The search looks among 12 films with (0001) faces for one with an ionisation energy of 6.099 eV ± 0.100 eV. Candidates are calculated one by one with LDA in VASP. The structures had been relaxed with PBEsol before these calculations.

Earlier calculations already provide the band gap for each candidate. These values are:

```
candidate       crystal structure    film  band gap (eV)
LiNbO3(0001)                  R-3   9.4 Å            4.0
Al2O3(0001)                P3_121   5.5 Å            3.4
Lu2O3(0001)                 P-3m1  11.4 Å            3.5
Sc2O3(0001)                  R-3c   7.1 Å            4.7
GeO2(0001)                 P3_221   5.7 Å            2.0
Y2O3(0001)                   R-3c  10.0 Å            2.5
Rh2O3(0001)                  R-3c   9.2 Å            0.4
CdSnO3(0001)                  R-3  20.0 Å            1.4
Sn3N4(0001)                P6_3/m   6.9 Å            0.2
Ti3Zn2O8(0001)               R-3m   9.4 Å            2.4
Si3N4(0001)                P6_3/m   4.4 Å            1.2
Al2S3(0001)                  R-3c   8.2 Å            2.3
```

For films with (0001) faces, earlier results indicate that the ionisation energy is mostly higher where the band gap is larger. The choice of candidates follows this trend.

Candidate 1, CdSnO3(0001), yields 6.758 eV. Since the value is above the target, the next candidate has a smaller band gap: Rh2O3(0001) at 0.4 eV, giving 5.325 eV. A straight line through the last two results puts the target at a band gap of about 0.9 eV. Of the remaining crystals, Si3N4(0001) comes nearest (1.2 eV) and gives 6.105 eV. This crystal fits the requirement within the tolerance, which completes the search after three runs.